To find the biaxial strain in the (001) plane at which the band gap of AlIn4N5 (C2/m) comes to 0.54 eV (within 0.01 eV), I ran PBEsol calculations in VASP 6.6.1. Settings other than -2, -1, 0, +1 and +2 % could not be run, so only those values are covered.

First try: 0 %, which gives 0.49 eV. That is too low, and one run doesn't show which way to go, so the second run is at +2 %. It gives 0.30 eV. Moving that way didn't help, so the run goes to −2 % instead. It gives 0.58 eV. The last two results, joined by a straight line, hit the target at roughly −1.4 %. So next is −1 %, giving 0.54 eV. That matches 0.54 eV within tolerance, so the search is done.

For reference, this table lists every run from the steps above, in order.

| strain (%) | band gap (eV) |
|---|---|
| 0 | 0.49 |
| 2 | 0.30 |
| −2 | 0.58 |
| −1 | 0.54 |